Data on AlGa3Sb4 (Cm): biaxial strain in the (001) plane and the resulting density

Runs with PBEsol+D3(BJ) in SIESTA 5.4.2 are used to find the biaxial strain in the (001) plane at which AlGa3Sb4 (Cm) has a density of 5.161 g/cm³, to within 0.010 g/cm³. Calculations are available only at the following settings: -1.2, 0, +1.2 and +2.4 %.

Starting at 0 %, the result is 5.307 g/cm³.
It is known that stretching a crystal usually lowers its density. With the current value too high, the next run therefore uses +2.4 % and returns 5.159 g/cm³.
This is within the tolerance, and the search ends after two runs.
Interpolated between the runs, the setting for exactly 5.161 g/cm³ is about +2.37 %.